Which of 11 crystals that contain cadmium has an elastic constant C13 of 24 GPa, within 2 GPa? We calculate the elastic constant C13 one candidate at a time with r2SCAN in the unnamed code.

Earlier calculations give the volume per atom for every candidate, as the following table shows.

<table>
<tr><th>candidate</th><th>structure</th><th>volume per atom (Å³)</th></tr>
<tr><td>SrCdSnH2</td><td>P3m1</td><td>19.408</td></tr>
<tr><td>Mn3CdGe2</td><td>P6/mmm</td><td>17.449</td></tr>
<tr><td>CdCO3</td><td>R-3c</td><td>11.495</td></tr>
<tr><td>MgCdHgSe3</td><td>P3m1</td><td>28.201</td></tr>
<tr><td>ZnCdHgSe3</td><td>P3m1</td><td>26.945</td></tr>
<tr><td>BaCd2Sb2</td><td>P-3m1</td><td>32.782</td></tr>
<tr><td>Zn2CdO3</td><td>P6_3mc</td><td>13.167</td></tr>
<tr><td>Cd2HgS3</td><td>P3m1</td><td>25.599</td></tr>
<tr><td>BaCd2P2</td><td>P-3m1</td><td>25.748</td></tr>
<tr><td>Ga2CdO4</td><td>I-4</td><td>14.300</td></tr>
<tr><td>YCd4BiO4</td><td>P4/mmm</td><td>18.340</td></tr>
</table>

The choice of candidates follows earlier results for crystals that contain cadmium, in which those with a larger volume per atom mostly show a lower elastic constant C13.

For CdCO3, the first candidate, we get 81 GPa.

Since the value is too high, we try BaCd2P2, which has a larger volume per atom (25.748 Å³). It gives 32 GPa.

From the last two points, a straight line gave about 28.075 Å³ for the volume per atom at the target. MgCdHgSe3, with 28.201 Å³, was nearest among those left and gave 35 GPa.

The result for MgCdHgSe3 runs against the rule of thumb, so other factors besides the volume per atom play a part. We need a lower result, so we take BaCd2Sb2, with a larger volume per atom of 32.782 Å³. The calculation gives 23 GPa.

This is the crystal we look for, and no further candidates are needed.